At which strain along [001] under uniaxial stress does the mean nearest-neighbour distance of Cs2AgSbCl6 (Fm-3m) come to 2.873 Å, within 0.002 Å? This is determined with PBE in VASP. No settings other than -3, -2, -1 and 0 % were considered in the runs.

At 0 %, the first run yields 2.912 Å. The result is too high, and stretching a crystal usually moves its atoms apart. The next setting is therefore −2 %, for which 2.891 Å is obtained. From the last two runs, a straight line suggests about −3.7 %. The closest setting available is −3 %, which yields 2.874 Å. The target is thus met within the tolerance after three runs.